## Finding the biaxial strain in the (010) plane that gave CoNi2PtSi2Ge2 (Pm) a set density

Calculations with PBEsol in Quantum ESPRESSO 7.5 were used to find the biaxial strain in the (010) plane that brought the density of CoNi2PtSi2Ge2 (Pm) to 9.095 g/cm³, within 0.005 g/cm³. Only the settings -1.5, -1, -0.5 and 0 % were available for runs.

Started at -1 %. Result: 9.127 g/cm³. So far the result was too high. It is known that stretching a crystal usually lowers its density. On that basis 0 % was chosen next. It gave 9.068 g/cm³. The last two results, joined by a straight line, put the target near -0.46 %. The next run was at -0.5 %, the closest available, and gave 9.092 g/cm³. The result lay within the tolerance, so the search stopped there.

Each run described above is listed here in the order it was done.

```
strain (%)  density (g/cm³)
-1                    9.127
0                     9.068
-0.5                  9.092
```